One by one, 10 crystals of space group P4mm can be calculated with PBE in GPAW 26.7.0. The question is which of them has a density of states near the Fermi level of 0.7 states/eV per atom, within 0.1 states/eV per atom.

Earlier calculations give the volume per atom of each candidate, as listed below.

| candidate | volume per atom (Å³) |
|---|---|
| FeNi2Pt | 12.515 |
| CoNiCuPt | 12.512 |
| Mn2ZnPt | 14.139 |
| TiCoCuPd | 13.394 |
| LiZnAl | 17.236 |
| Al3NiRhRu | 13.159 |
| Mn2FeCo | 11.523 |
| Na2Re2AsP | 18.877 |
| Zn4CdTe4Se | 31.319 |
| NbAlCuAg | 15.604 |

Among crystals of space group P4mm, a larger volume per atom has mostly gone with a lower density of states near the Fermi level in earlier results, and the search uses this to pick candidates.

First up is LiZnAl, which gives 0.4 states/eV per atom.

That is too low, so the next candidate should have a smaller volume per atom: CoNiCuPt, at 12.512 Å³. It gives 1.0 states/eV per atom.

A straight-line estimate from the last two runs calls for a volume per atom of around 14.874 Å³. Next comes NbAlCuAg, the nearest remaining candidate at 15.604 Å³, which gives 0.3 states/eV per atom.

A straight line through the last two results puts the target at a volume per atom of about 13.837 Å³. Of the crystals left, Mn2ZnPt comes nearest, at 14.139 Å³, and gives 0.6 states/eV per atom.

That matches the target of 0.7 states/eV per atom within the tolerance, so the search ends with this crystal.